Our goal is a crystal with a transverse speed of sound of 4.6 km/s, within 0.1 km/s, among 11 crystals of space group P6_3/mmc. With PET-OMAD-S in UPET, we calculate one candidate at a time until we find one. For every candidate the mean nearest-neighbour distance is known from earlier calculations, and the table below summarises these values.

| candidate | mean nearest-neighbour distance (Å) |
|---|---|
| MgAlAu2 | 2.69 |
| NaNbSe2 | 2.68 |
| K3P | 3.26 |
| Au | 2.87 |
| NaNbS2 | 2.56 |
| Hf4AlN3 | 2.32 |
| ZrBeSi | 2.36 |
| TiBeSi | 2.31 |
| Ti3GaC2 | 2.21 |
| Li2CuSb | 2.63 |
| HfBeSi | 2.34 |

We can guide the search with a trend seen in earlier results for crystals of space group P6_3/mmc: where the mean nearest-neighbour distance is larger, the transverse speed of sound is mostly lower. The first candidate is Hf4AlN3, and the calculation gives 3.1 km/s. That falls short of the target, so we move to Ti3GaC2, which has a smaller mean nearest-neighbour distance of 2.21 Å. The calculation gives 4.6 km/s. This crystal is therefore the one we were looking for, and the search ends here.